## Tuning the band gap of Sc3GaO6 (R3) by pressure

The aim is to find the pressure that gives Sc3GaO6 (R3) a band gap of 4.300 eV, to within 0.008 eV. Runs with LDA in VASP 6.6.1 settle the question. Runs are available only at the following settings: 0, 4, 8 and 12 GPa.

The first run, at 4 GPa, gives 4.367 eV. That is too high. One run does not show which way to go, so a second run follows at 12 GPa. It gives 4.458 eV. A straight line through the last two runs reaches the target at about -1.9 GPa. The nearest available setting is 0 GPa, which gives 4.303 eV. So the answer is 0 GPa, which gives 4.303 eV. It took three runs to get there.

Here is the full list of runs, kept in the order in which they were made.

```
pressure (GPa)  band gap (eV)
4                       4.367
12                      4.458
0                       4.303
```